### Selecting a crystal from crystals that contain fluorine by its band gap

We search 11 crystals that contain fluorine for a crystal with a band gap of 2.953 eV, accepting deviations up to 0.200 eV. Each candidate is calculated separately with PBEsol+U in VASP. All calculations start from crystal structures that had been relaxed beforehand with PBE. The table below gives the known mean atomic mass of all candidates.

```
candidate,structure,mean atomic mass (u)
K2MnF4,I4/mmm,29.9
MgCoF4,Cmmm,26.5
FeF2,rutile,31.3
K2MgF4,I4/mmm,25.5
LiInF2,P4/mmm,39.9
LiCuF2,P4/mmm,27.1
LiAgF2,P4/mmm,38.2
CoNiF4,Cmmm,32.3
MgZnF4,P-42_1m,27.6
K2CoF4,I4/mmm,30.4
LiAuF2,P4/mmm,60.5
```

In earlier results for crystals that contain fluorine, those with a higher mean atomic mass have mostly shown a smaller band gap, and the selection of candidates relies on this.

The calculation for K2MgF4, the first candidate, yields 6.288 eV. This is too high, so the next candidate should have a higher mean atomic mass. We choose LiInF2, whose mean atomic mass is 39.9 u, and obtain 0.685 eV. By a straight line through the last two results, the target lies near a mean atomic mass of 34.1 u. CoNiF4 comes closest among the rest (32.3 u) and gives 3.148 eV. This lies within the tolerance around the target of 2.953 eV, so this crystal is the one sought, found after three runs.